For Mo2TeSe3 (P3m1), which biaxial strain in the (0001) plane gives a mean nearest-neighbour distance of 2.565 Å within 0.001 Å? Calculations with PBE+D3(BJ) in GPAW 26.7.0 answer this. Results can be obtained only for -1.6, -0.8, 0, +0.8 and +1.6 %.

We begin at 0 % and get 2.559 Å. The last result was too low. The next step follows because stretching a crystal usually moves its atoms apart. It is +1.6 %, which gives 2.570 Å. The last two points, joined by a straight line, hit the target near +0.87 %. Next run: +0.8 %. Result: 2.565 Å. The target was 2.565 Å. This result is within the tolerance, so the search stops.